## InN (zinc blende): determination of the share of In replaced by Sc required for a specified band gap

This memo sets out a search for the share of In replaced by Sc giving InN (zinc blende) a band gap of 1.424 eV within 0.080 eV, using r2SCAN calculations in the unnamed code. Only the settings 0, 25, 50, 75 and 100 % are available for calculation.

The first run, at 0 %, gives 0.000 eV.

The first result, taken at the end of the range, falls short of the target. That leaves settings on one side only, and 50 % is tried next, giving 1.621 eV.

The target lies between the results at 0 % and 50 %, so the next run was at 25 %, between them. It gives 1.427 eV.

That is close enough to the target, and the search stops at this point.